This search looks through 10 crystals of space group P3m1 for a bulk modulus of 145.67 GPa, within 8.00 GPa. I ran SevenNet-0 calculations in SevenNet 0.13.0 for one candidate after another.

Earlier calculations provide the mean nearest-neighbour distance for all candidates. I list them here.

| candidate | mean nearest-neighbour distance (Å) |
|---|---|
| Zr2HfTi3N6 | 2.19 |
| ZnCo3Si5 | 2.30 |
| GaCuO2 | 1.91 |
| ZnInNiAs | 2.49 |
| AlCoCu | 2.51 |
| Ta2NbVC2 | 2.14 |
| NbVCN | 2.14 |
| MnCo9PdPt | 2.51 |
| Zn3HgSe2S2 | 2.43 |
| Cd2SeS | 2.60 |

For crystals of space group P3m1, earlier results show that a larger mean nearest-neighbour distance mostly goes with a lower bulk modulus, and I choose the next candidate on that basis.

1. My first calculation was for Cd2SeS. It gave 47.41 GPa.
2. Since the value falls short of the target, I took ZnCo3Si5, whose mean nearest-neighbour distance is smaller at 2.30 Å. The result was 149.90 GPa.

This crystal is the one I was looking for.